Picking one crystal from crystals of space group Cm by its estimated Vickers hardness

Among 10 crystals of space group Cm, one with an estimated Vickers hardness of 12.43 GPa, within 0.30 GPa, is sought. Each candidate gets its own PET-OMat-S calculation in UPET.

From earlier calculations, bulk modulus for each candidate is as follows.

| candidate | bulk modulus (GPa) |
|---|---|
| Al6Sb3AsP2 | 58.39 |
| Si5Ge3SnC3 | 104.93 |
| Ga6AsN5 | 129.02 |
| Si7Ge4Sn3 | 62.17 |
| AlGa4As5 | 60.80 |
| AlGaInSb3 | 42.30 |
| Si4SnC5 | 184.38 |
| Si10GeC | 90.38 |
| Al4Ga4As3P5 | 72.34 |
| Al3As2P | 71.59 |

The choice follows earlier results for crystals of space group Cm: those with a higher bulk modulus mostly have a higher estimated Vickers hardness as well.

First candidate: Si4SnC5, with an estimated Vickers hardness of 23.08 GPa. That is too high, so the next candidate should have a lower bulk modulus: Si5Ge3SnC3, with 104.93 GPa, which gives 10.39 GPa. Following a straight line through the last two results, a bulk modulus of about 117.70 GPa should fit. Ga6AsN5, with 129.02 GPa, is the nearest remaining and gives 11.34 GPa. Target 12.43 GPa not reached. The rule behind the search and the results to date point to a bulk modulus between 129.02 GPa and 184.38 GPa. No untried candidate lies there. The closest result came from Ga6AsN5, with 11.34 GPa.